The question was at which share of As replaced by P the lattice parameter c of AlAs (wurtzite) would be 6.337 Å, with a tolerance of 0.010 Å. It was answered by runs with PBEsol in VASP 6.6.1. Only the settings 0, 25, 50, 75 and 100 % were open to calculation.

The search began at 50 %, where the calculation gave 6.460 Å.

Because the value was too high and the direction of change was not yet known, 100 % was tried next, with a result of 6.339 Å. This was within the tolerance, and the search ended.